Target: a band gap of 1.681 eV, within 0.200 eV. Candidates: 12 crystals with the wurtzite structure. I calculate them one by one with r2SCAN+D3(BJ), in the unnamed code.

Known mean atomic mass for all candidates:

| candidate | mean atomic mass (u) |
|---|---|
| CdTe | 120.0 |
| AlSb | 74.4 |
| MgS | 28.2 |
| SiSn | 73.4 |
| AlN | 20.5 |
| BSb | 66.3 |
| BP | 20.9 |
| GaP | 50.3 |
| AlP | 29.0 |
| CdSe | 95.7 |
| GaSb | 95.7 |
| CdS | 72.2 |

Among crystals with the wurtzite structure, a higher mean atomic mass has mostly gone with a smaller band gap in earlier results. This guides my choice.

Starting with AlP: 2.290 eV. The result is above the target, so the next pick has a higher mean atomic mass. That is GaP, with 50.3 u, and it gives 1.767 eV. This is the crystal I was looking for.